### The density of states near the Fermi level of NbS2 (single layer) as a function of biaxial strain in its plane

The question is at which biaxial strain in its plane the density of states near the Fermi level of NbS2 (single layer) reaches 1.549 states/eV per atom, within 0.006 states/eV per atom. Calculations with GFN1-xTB in tblite answer it. Calculations are available only at 0, +1.5, +3 and +6 %, so the answer must be chosen from these settings.

In the first run, at 0 %, the value obtained is 1.477 states/eV per atom. The opening run, at the outermost setting, returned a value that is too low. The remaining candidates all lie on one side of it, so +1.5 % follows, with a result of 1.520 states/eV per atom. A linear estimate from the last two results puts the target at about +2.5 %, so the run is made at +3 %, the closest setting available, and gives 1.553 states/eV per atom. With this result inside the tolerance, the search stops.